This page records a search for the biaxial strain in the (0001) plane that brings the maximum zone-centre phonon frequency without LO shift of InSbTeSe2 (R3m) to 195 cm⁻¹ (tolerance 1 cm⁻¹), using PBE+D3(BJ) as implemented in the unnamed plane-wave code. Runs can be carried out at -2, -1, 0, +1 and +2 % and at no other settings.

The search begins at +1 %, where the result is 181 cm⁻¹. A second run at +2 % is needed to find the direction, since the value so far is too low. It returns 176 cm⁻¹. The last two runs, joined by a straight line, point to approximately -1.8 %. At -2 %, the closest available setting, the value is 196 cm⁻¹. The result is within the tolerance, so no further runs are needed. The search required three runs in total.